### Control of the minimum direct gap of BaTiO3 (Amm2) by strain along [100] under uniaxial stress

Calculations with PBE in SIESTA 5.4.2 were used to find the strain along [100] under uniaxial stress at which BaTiO3 (Amm2) has a minimum direct gap of 2.72 eV, within 0.02 eV. Runs can be performed at 0, +1.5, +3 and +4.5 %, and at no other setting.

The initial run at 0 % resulted in 2.84 eV. Starting at the limit of the range, the first run gave too high a value. The remaining settings all lie on one side of it. Of these, +1.5 % comes next. Its run gives 2.71 eV. This meets the tolerance. In total, the search required two runs. An interpolation between the runs places the exact value of 2.72 eV at about +1.38 %.